## Finding the pressure at which YNbCS (R3m) reaches a chosen lattice parameter a

Here the aim is to adjust the pressure until the lattice parameter a of YNbCS (R3m) comes within 0.0020 Å of 3.4330 Å. Each run is a calculation with PET-MAD-S 1.6 in UPET. It should be kept in mind that runs are possible at 0, 1.5, 3 and 6 GPa and at no other settings.

To begin with, we try 0 GPa, and the result is 3.4581 Å. The value so far is too high. We know that pressure usually shortens the lattice parameters, so the next setting to try is 1.5 GPa. It gives 3.4456 Å.

A straight line through the last two results reaches the target at about 3.0 GPa. The nearest available setting is 3 GPa, which gives 3.4335 Å. With this result the target is met within the tolerance. In total the search required three runs.

To close this part, the runs are shown once more in a single table, in the order in which they were done.

```
pressure (GPa)   a (Å)
0               3.4581
1.5             3.4456
3               3.4335
```